### Search for the biaxial strain in the (001) plane that gives In2SiGeO7 (Cm) a target band gap

At which biaxial strain in the (001) plane does the band gap of In2SiGeO7 (Cm) come to 2.77 eV, within 0.02 eV? Calculations with SCAN, run in GPAW, are used to answer this. Relaxation of the structures was done earlier, with r2SCAN, a different method. The available settings are limited to -1.5, 0, +1.5 and +3 %.

The first run is made at 0 %. Result: 3.07 eV. The result exceeds the target. To learn the direction, a second run is made at +3 %. It gives 2.76 eV. The target of 2.77 eV is met within the tolerance. The search is complete after two runs. By interpolation, the exact target of 2.77 eV corresponds to about +2.90 %.